Searching crystals of space group P6_3mc for a given band gap

The aim is to find, among 10 crystals of space group P6_3mc, one with a band gap of 0.6 eV (tolerance 0.1 eV). Each candidate is calculated in turn with r2SCAN+rVV10 in VASP. The input structures are r2SCAN-relaxed. The table lists the candidates and their mean atomic mass, which is known in advance.

| candidate | mean atomic mass (u) |
|---|---|
| ZnS | 48.72 |
| Cd2SeS | 83.96 |
| GaAl3N4 | 25.84 |
| Cd2TeSe | 107.85 |
| ZnSe | 72.18 |
| AlB3N4 | 14.43 |
| ZnO | 40.69 |
| MgS | 28.18 |
| Ca2SiO4 | 24.61 |
| ZnTe | 96.49 |

Among crystals of space group P6_3mc, a higher mean atomic mass has mostly gone with a smaller band gap in earlier results, so the search uses that. AlB3N4 first: 5.5 eV. That is above target. Next is Cd2TeSe, with a higher mean atomic mass of 107.85 u. Result: 0.6 eV. This crystal meets the target within the tolerance. Total: two runs.